For Co2PdPtSi4 (Pm), the share of Si replaced by Ge is sought at which a density of states near the Fermi level of 0.31 states/eV per atom is obtained, with a tolerance of 0.01 states/eV per atom. All runs were carried out with PBE in the unnamed code. Only the settings 0, 25, 50, 75 and 100 % could be sampled in the runs.

The initial run is performed at 100 % and gives 0.38 states/eV per atom. Since the value at the extreme setting used first was too high, the search was continued on the only remaining side, with 50 %. A value of 0.33 states/eV per atom was obtained. A straight line through the last two results reaches the target at about 30 %. The nearest available setting, 25 %, gives 0.31 states/eV per atom. This is within the tolerance of the target, 0.31 states/eV per atom, and the search was ended after three runs.

A complete list of the runs, arranged in the sequence in which they were carried out, is given in the table below.

| share replaced (%) | DOS within 0.4 eV of the Fermi level (states/eV per atom) |
|---|---|
| 100 | 0.38 |
| 50 | 0.33 |
| 25 | 0.31 |